For CaF2 (fluorite), the aim was to find the strain along [001] under uniaxial stress at which the band gap came to 7.12 eV, to within 0.01 eV. This was done by calculations with PBEsol, using FLEUR. No settings other than 0, +0.5, +1 and +1.5 % could be used for the runs.

Starting at +1 %, the calculation gave 7.16 eV. As the result lay above the target and the direction was not yet known, a second run was made at +1.5 %. This gave 7.13 eV. Since the value was within the tolerance, the search concluded, having required two runs in all.